**Finding the biaxial strain in the (110) plane that gives AlP (zinc blende) a chosen minimum direct gap**

The task was to set the biaxial strain in the (110) plane so that AlP (zinc blende) had a minimum direct gap of 4.381 eV, within 0.020 eV. Calculations with PBE0 in PySCF 2.15.1 answered it. Before these calculations, the structures were relaxed with PBE. We could run the calculations at -0.8, 0, +0.8 and +1.6 % and at no other settings.

We started at -0.8 %. The result was 4.803 eV. The first run sat at the edge of the available settings, and its value came out too high. That left one side to search. 0 % came next and gave 4.758 eV. The direction was right and the step too short. So we tried +1.6 %, further on. The value was 4.388 eV. That met the tolerance. The search was over after three runs.